## Selecting from crystals of four elements by volume per atom

Which of 12 crystals of four elements has a volume per atom of 15.29 Å³, within 0.60 Å³? We calculate the volume per atom with PBE in VASP, one candidate at a time. The table gives the known mean atomic mass of each candidate.

| candidate | structure | mean atomic mass (u) |
|---|---|---|
| K3Ta2NbO9 | P-3m1 | 48 |
| ScMn6Ge2Sn4 | P6/mmm | 77 |
| Cd2Hg2Te3Se | Cm | 136 |
| TiNbVN3 | C2/m | 39 |
| ScAlAg2O4 | P-3m1 | 44 |
| Sm2DyCo2P2 | Pbcm | 92 |
| Ca2TiRuO6 | P4/mmm | 33 |
| SiGeS4O12 | P-1 | 23 |
| Fe2Ni2PdPt | P2/m | 88 |
| Sm2Dy2Mn13C4 | Cmmm | 66 |
| Sr2TiRuO6 | P4/mbm | 42 |
| ScAlBr4Cl2 | P-1 | 58 |

For crystals of four elements, earlier results link a higher mean atomic mass to a larger volume per atom in most cases. The search uses this to pick candidates.

1. The first candidate is Sm2DyCo2P2, with a volume per atom of 18.55 Å³.
2. The result exceeds the target. We move to a lower mean atomic mass and pick Sm2Dy2Mn13C4 (66 u), which gives 14.41 Å³.
3. From a straight line through the last two points, the target falls at a mean atomic mass of about 72 u. We take ScMn6Ge2Sn4 (77 u), the nearest one left, and get 16.24 Å³.

After three runs, no candidate remains in the expected range. Judging by the results and the rule behind the search, the wanted crystal should have a mean atomic mass between 66 u and 77 u. No untried crystal lies there. The closest result comes from Sm2Dy2Mn13C4, with 14.41 Å³.